The workflow varies the strain along [0001] under uniaxial stress for AlIn2N3 (P3m1). It stops when the calculated band gap is within 0.01 eV of 0.33 eV. All runs use LDA in CP2K. Only the settings 0, +0.5, +1 and +1.5 % are available for runs.

The search starts at +1 %. The result is 0.37 eV. This value is too high. A single run does not show which direction lowers it. A second run is therefore made at +0.5 %. It gives 0.41 eV.

The last two results define a straight line. This line meets the target at about +1.50 %. The next run uses the nearest setting, +1.5 %, and gives 0.33 eV. The result is close enough to the target. The search finishes after three runs.